At which strain along [001] under uniaxial stress does the volume per atom of LaTiAlSnO6 (F-43m) reach 11.166 Å³? A deviation of 0.008 Å³ is allowed. The runs use PBEsol in VASP. The settings at which a calculation may be performed are restricted to -3.6, -2.4, -1.2 and 0 %.

The first result is 11.271 Å³. It comes from the run at 0 %.
So far the result was too high. It is known that stretching a crystal usually gives it more volume. That pointed to -1.2 % as the next setting. The run gave 11.217 Å³.
A straight line through the last two runs reaches the target at about -2.3 %. The nearest available setting is -2.4 %. It gives 11.165 Å³.
The target is met within the tolerance. That ends the search after three runs.